Finding a target volume per atom for TaCu3Te2S2 (Cmm2) by varying the share of Cu replaced by Ag

Here we search for the share of Cu replaced by Ag that gives TaCu3Te2S2 (Cmm2) a volume per atom of 28.24 Å³, with a tolerance of 0.30 Å³, by running PET-OMat-S calculations in UPET 0.3.1. Runs are available at 0, 33.3, 66.7 and 100 % and at no other settings.

The first run, at 100 %, gives 30.88 Å³.

The value from the first run, made at the end of the range, is too high. The remaining settings all lie on one side, so 66.7 % comes next. It yields 28.24 Å³.

This result is close enough to the target, so the search stops after two runs.